This section records a search for the share of La replaced by Y at which the Debye temperature of La (fcc) equals 202.6 K to within 2.0 K. All runs used PBEsol in Quantum ESPRESSO 7.5. Only the settings 25, 50, 75 and 100 % are open to calculation here.

A first calculation at 50 % gives 195.7 K.

Too low, but from one run alone I could not tell which way to move. A second run at 75 % gives 201.4 K.

I accepted this value, since it lies within the tolerance, and made no further runs.